The phonon-limited electron mobility at 300 K normal to the strained plane of Zn2TeSe (P-4m2) as a function of biaxial strain in the (001) plane

The aim was to find the biaxial strain in the (001) plane at which the phonon-limited electron mobility at 300 K normal to the strained plane of Zn2TeSe (P-4m2) came to 918 cm²/(V s), within 2 cm²/(V s). The runs used PBEsol in Quantum ESPRESSO 7.5. Mobilities combine HSE06 bands (VASP) with GGA electron–phonon couplings (Quantum ESPRESSO). Only a fixed set of settings was available for the simulations: -3.6, -2.4, -1.2 and 0 %.

A first calculation at 0 % yielded 897 cm²/(V s). An extreme setting opened the search and produced a value below the target. The next step therefore went the only way left, to -1.2 %, where the result was 909 cm²/(V s).

Fitting a straight line to the last two runs gave an estimate of about -2.1 %. The closest available setting was -2.4 %, and it yielded 917 cm²/(V s). With that, the target of 918 cm²/(V s) was met, and the search stopped.

For reference, the runs appear below in the sequence in which they were performed.

| strain (%) | phonon-limited electron mobility at 300 K normal to the strained plane (cm²/(V s)) |
|---|---|
| 0 | 897 |
| -1.2 | 909 |
| -2.4 | 917 |